To find a crystal with a maximum zone-centre phonon frequency without LO shift of 305 cm⁻¹ (tolerance 20 cm⁻¹) among 10 crystals that contain zirconium, we calculated candidates individually with MACE-MPA-0+D3(BJ) in MACE 0.3.16. Earlier calculations provide the mean nearest-neighbour distance for every candidate, as given below.

| candidate | structure | mean nearest-neighbour distance (Å) |
|---|---|---|
| Zr2Se3S | P3m1 | 2.6461 |
| NaLaZr2O6 | I-42m | 2.1899 |
| ZrHfPb2O6 | I4mm | 2.1479 |
| Zr2SeS3 | P-3m1 | 2.5810 |
| ZrHf4S10 | C2/m | 2.5327 |
| ZrSi2GeO8 | P2/m | 1.8280 |
| BaSrZr2O6 | I-42m | 2.2360 |
| NaZr2BiO6 | P4mm | 2.1182 |
| ZrHf2SnS8 | I-42m | 2.4784 |
| ZrHfTi2O8 | Pmm2 | 1.9962 |

For crystals that contain zirconium, earlier results indicate that the maximum zone-centre phonon frequency without LO shift is mostly lower where the mean nearest-neighbour distance is larger. This served as a guide in the search.

With ZrHfPb2O6 as the first candidate, the maximum zone-centre phonon frequency without LO shift is 789 cm⁻¹.

With the value above the target, we turned to Zr2Se3S, whose mean nearest-neighbour distance is larger at 2.6461 Å, giving 302 cm⁻¹.

Since its value matches the target of 305 cm⁻¹ within the tolerance, this crystal is the one that was looked for.